## Finding a crystal with a chosen formation energy among crystals of space group Cmmm

Here we ask which of 11 crystals of space group Cmmm comes within 0.1000 eV/atom of a formation energy of -0.5341 eV/atom. Calculations with SevenNet-0 in SevenNet 0.13.0 are run for one candidate after another.

The following table gives the known mean atomic mass for every candidate.

```
candidate    mean atomic mass (u)
Mg5ZnO6                      23.6
Al5Ni                        32.3
Ba3Zr2SnO9                   57.1
AgW3                        164.8
TiPt2                       146.0
ZrTiO4                       33.8
ZnCd2Co6Si3                  60.7
TiMo                         71.9
Ta5B6                        88.1
RbKAl2F8                     27.5
CdSn2Pb3Se6                 120.4
```

We can use what earlier results tell us about crystals of space group Cmmm. In these, the ones with a higher mean atomic mass mostly also have a higher formation energy, and this steers the search.

The first candidate is Mg5ZnO6, and its formation energy comes out at -2.5008 eV/atom. That is too low, so next we take a crystal with a higher mean atomic mass: Ta5B6, whose mean atomic mass is 88.1 u. It gives -0.8168 eV/atom. The result is below the target. We therefore move to a higher mean atomic mass and try CdSn2Pb3Se6 (120.4 u), which gives -0.5115 eV/atom. That makes this crystal the one we wanted, and the search is done.